This search looks for the pressure that gives Ti2NbW3N6 (P3m1) a mean nearest-neighbour distance of 2.146 Å ± 0.001 Å. The runs are made with r2SCAN in VASP 6.6.1. Results can be obtained at 0, 2.5, 5, 7.5 and 10 GPa only.

A first calculation at 0 GPa yields 2.165 Å. So far the value is too high. It is known that pressure usually brings the atoms closer together. This points to 2.5 GPa as the next setting. The result is 2.160 Å.

By a straight line through the last two results, the target lies at about 9.5 GPa. The nearest setting available is 10 GPa. There the result is 2.146 Å. This lies within the tolerance. The search ends after three runs.